Selecting from crystals of space group Imm2 by effective hole mass

The target is an effective hole mass of 0.236 mₑ, with a tolerance of 0.040 mₑ. We compute candidates from 11 crystals of space group Imm2 one after the other, using r2SCAN in VASP. A relaxation with PBE precedes these calculations and fixes the structures. Before the search starts, we list the band gap of each candidate from earlier calculations.

```
candidate,band gap (eV)
BaHfAl2O6,4.4
Si4GeSn,0.5
Ga3In2AsP4,1.1
Al3Sb2As,1.4
Al6InAs6P,1.6
Ga2B3PN4,1.3
Zn4HgTeSe4,0.8
SrHfAl2O6,4.5
BaZrAl2O6,3.8
Al2GaSb3,1.0
Si2Ge3Sn,0.5
```

Earlier results indicate that, among crystals of space group Imm2, the effective hole mass is mostly larger when the band gap is larger. We let this guide the search.

The search opens with Si2Ge3Sn. Its effective hole mass is 0.089 mₑ. The result lies below the target. We move to a larger band gap and choose Al2GaSb3 (1.0 eV), which yields 0.144 mₑ. A straight line through the last two results puts the target at a band gap of about 1.8 eV. Among the remaining candidates Al6InAs6P comes nearest (1.6 eV), and it gives 0.300 mₑ. A linear estimate from the last two results places the target near a band gap of 1.4 eV. We take Al3Sb2As, the closest remaining candidate at 1.4 eV, and obtain 0.210 mₑ. This crystal matches the target of 0.236 mₑ, and the search stops after four runs.